Search over shear strain between [1-100] and [11-20] for the target band gap of ZnS (P3m1)

The task is to determine the shear strain between [1-100] and [11-20] that brings the band gap of ZnS (P3m1) to 2.022 eV within 0.009 eV. All runs use PBE in VASP 6.6.1. Calculations can be carried out for 0, +2.25, +4.5 and +6.75 % only, and at no other setting.

A first calculation at +6.75 % returns 1.847 eV. First run at an extreme setting: value too low. Remaining settings are all on one side. Next run: +2.25 %, result 1.973 eV. From a straight line through the two latest results, the target falls at roughly +0.5 %. The closest available setting is 0 %. It yields 2.025 eV. This is within tolerance of the target, and the search ends.

All runs described above are listed below in the order in which they were made.

```
strain (%),band gap (eV)
6.75,1.847
2.25,1.973
0,2.025
```